Here we search among 11 crystals that contain silicon for a crystal with a volume per atom of 20.921 Å³, give or take 0.600 Å³. Each candidate is calculated separately with PET-MAD-S 1.6 in UPET.

The table below gives the mean atomic mass of each candidate, a value we already know before the search begins.

\begin{tabular}{lrr}
\hline
candidate & structure & mean atomic mass (u) \\
\hline
SiGe3O8 & R-3 & 31 \\
NiPd2PtSi4 & Pm & 72 \\
Si4GeSn3 & P3m1 & 68 \\
HgSiB2C & Pmn2\_1 & 52 \\
ZrTi2NbSi4 & Pmmm & 49 \\
SrPtSi & P2\_13 & 104 \\
Si4Ge4PbC & R3m & 62 \\
Cu2SiTe3 & Imm2 & 90 \\
Zr3Si3N8 & R-3m & 34 \\
Ti2TaSi3C6 & P3m1 & 36 \\
WMoSi4 & Cmmm & 65 \\
\hline
\end{tabular}

Earlier work on crystals that contain silicon shows a trend that helps here, since a higher mean atomic mass tends to come with a larger volume per atom. Following this trend, we can pick the next candidate more sensibly.

For Si4GeSn3, the first candidate, the result is 25.852 Å³. This is too high, so we next try a crystal with a lower mean atomic mass: ZrTi2NbSi4, whose mean atomic mass is 49 u. It gives 15.755 Å³. Estimate by straight line: mean atomic mass ≈ 59 u. Next Si4Ge4PbC (62 u): 20.965 Å³. That is close enough to 20.921 Å³, which makes this crystal the one we wanted. We needed three runs to find it.